The aim is a volume per atom of 14.822 Å³ for PbZrO3 (Amm2), within 0.030 Å³, by changing the pressure. Each setting was calculated with PET-OMat-S, using UPET. One thing to be aware of is that the setting cannot be varied freely. Runs are possible at 0, 1.5, 3 and 6 GPa and at no other values.

The first run, at 0 GPa, gives 14.993 Å³. The current result is too high, and pressure lowers the volume per atom. Putting those two together, the next setting to try was 1.5 GPa. It gave 14.806 Å³. That is close enough to 14.822 Å³, so no further runs were needed.